The question is at what pressure the band gap of H4CN2O (P-42_1m) equals 7.483 eV, give or take 0.010 eV. Each run is a HISS calculation in the unnamed plane-wave code. The geometries used here had been relaxed with HSE06+D3 first. The available settings are 0, 2, 4 and 6 GPa, and no others.

A first run at 4 GPa comes out at 7.712 eV. The value is above the target. To see which way the setting acts, we try 6 GPa and get 7.763 eV. That moved the wrong way. We switch to the other side and try 0 GPa, which gives 7.485 eV. This meets the target, and we stop.